The aim is to find the share of Si replaced by Ga at which Si (P6_3/mmc) has a lattice parameter a of 3.785 Å, to within 0.002 Å. The runs use PBEsol in VASP 6.6.1. Only the settings 0, 2.78, 6.25 and 25 % are available, so the search is limited to these values.

The search opens with a run at 6.25 %, which gives 3.819 Å. Too high so far. To learn which way to move, we add a run at 0 %, which gives 3.826 Å.

The last step went the wrong way, so the next run is on the other side, at 25 %. It gives 3.785 Å. The result matches the target within the tolerance, so we stop here.